I search for the strain along [100] under uniaxial stress that brings the volume per atom of BaHfGe2Cl (Cc) to 27.34 Å³ ± 0.04 Å³, calculating with PBE in CP2K 2026.2. The settings I can compute are limited to -2.4, -1.2, 0, +1.2 and +2.4 %.

Run one, at 0 %: 27.55 Å³.
The value so far is too high. Since stretching a crystal usually gives it more volume, I moved to -2.4 %, which gives 27.16 Å³.
The linear estimate from the last two runs is about -1.3 %. I run the closest setting, -1.2 %, and get 27.35 Å³.
That is within the tolerance, so the search ends here.

I summarise all of these runs in the following table, in the order made.

| strain (%) | volume per atom (Å³) |
|---|---|
| 0 | 27.55 |
| -2.4 | 27.16 |
| -1.2 | 27.35 |